Looking for the biaxial strain in the (0001) plane that puts the volume per atom of SiGe6Sn5 (P31m) at 29.787 Å³ to within 0.070 Å³, using PW91 calculations in SIESTA 5.4.2. The available settings are limited to -1, 0, +1 and +2 %, and the answer must be sought among these.

First run at 0 %: 28.829 Å³. +1 % is the next setting to try, since the current value is too low and stretching a crystal usually gives it more volume. It comes out at 29.278 Å³. The linear estimate says about +2.1 %. We ran the nearest available setting, +2 %, and got 29.766 Å³. Close enough to 29.787 Å³, so we're done.